**Change in volume per atom of Si5Ge3 (P-43m) as a function of pressure**

The question is at which pressure the change in volume per atom of Si5Ge3 (P-43m) reaches -1.58 %, within 0.08 %. We answer it with r2SCAN calculations in the unnamed code. For this question, the choice is limited to 0.5, 1, 1.5 and 2 GPa, since those are the only settings at which runs are possible.

At 0.5 GPa, the result is -0.56 %. Starting from an extreme setting, the first result was too high. Settings on that side are exhausted by definition, so we move inward to 1 GPa. The result there is -1.10 %.

From a linear estimate through the last two points, the target should be reached at roughly 1.44 GPa. Running at the nearest setting, 1.5 GPa, gives -1.63 %. This falls inside the tolerance, so no further runs are needed. In total the search took three runs.